The task is to find, among 14 crystals that contain sulfur, a crystal with a maximum zone-centre phonon frequency without LO shift of 342.82 cm⁻¹, within 6.00 cm⁻¹. We calculate the maximum zone-centre phonon frequency without LO shift for one candidate after another, with PET-OMat-S+D3(BJ) in UPET 0.3.1.

We already know the mean atomic mass of each crystal, and the table gives these values.

```
candidate          mean atomic mass (u)
WMoSe2S2 (P3m1)                      84
HfSeS (C2/m)                         97
Hf3Se5S (Cm)                        107
Ga3Se2S (Cm)                         67
HfTiS4 (P-3m1)                       59
W4TeSe6S (Cm)                       114
HgSnS3 (R-3)                         83
Cd4Te2SeS (Pm)                      102
CdHgTeS (P3m1)                      118
Hg6Te2Se3S (P3m1)                   144
Sn3Se2S4 (P-1)                       71
TaIrS4 (Pmn2_1)                      84
ScSbTe2S (R3m)                       91
Ga4Te3S (P3m1)                       87
```

For crystals that contain sulfur, earlier results suggest a simple trend: the mean atomic mass and the maximum zone-centre phonon frequency without LO shift tend to move in opposite directions, so a higher mean atomic mass mostly means a lower maximum zone-centre phonon frequency without LO shift. We let this trend guide the search.

We begin with Cd4Te2SeS, which gives 258.09 cm⁻¹. We are below the target, and a crystal with a lower mean atomic mass comes next: Sn3Se2S4, at 71 u. Its result is 317.09 cm⁻¹. This is too low, so we turn to a crystal with a lower mean atomic mass: HfTiS4, whose mean atomic mass is 59 u. It gives 356.35 cm⁻¹. The last two results give a linear estimate. The target should lie at a mean atomic mass of about 63 u. Among those left, Ga3Se2S is closest at 67 u. It yields 329.33 cm⁻¹. At this point the search has found no crystal that fits. The wanted mean atomic mass should lie between 59 u and 67 u, as the results and the guiding rule indicate, and no candidate left to try lies in that range. Across four runs, the closest value was 329.33 cm⁻¹, for Ga3Se2S.